### Searching crystals that contain molybdenum for a wanted band gap

Using PW91 in SIESTA, the band gap was calculated for one candidate at a time, to find which of 8 crystals that contain molybdenum reaches 2.331 eV, within 0.090 eV. Be aware that the structures were not relaxed with the same method. The relaxation was done earlier with PBE+D3(BJ). The candidates are listed below together with their mean atomic mass, which was already available.

| candidate | structure | mean atomic mass (u) |
|---|---|---|
| Mo2TeSe3 | P3m1 | 93 |
| MoSe2 | P6_3/mmc | 85 |
| MoSeS | P-3m1 | 69 |
| MoSeS | P3m1 | 69 |
| MoGeN2F4 | Amm2 | 34 |
| TiMoN2F4 | Amm2 | 31 |
| ReWMo2S8 | P-6m2 | 68 |
| MoSiN2F4 | Amm2 | 29 |

Within crystals that contain molybdenum, the mean atomic mass and the band gap have mostly moved in opposite directions in earlier results: a higher mean atomic mass, a smaller band gap. That helps decide where to look.

First in line is TiMoN2F4. Its band gap is 1.685 eV. Too low, so we looked for a lower mean atomic mass. The choice is MoSiN2F4, whose mean atomic mass is 29 u, and the result is 2.344 eV. This crystal is the one we were looking for, so the search stops here.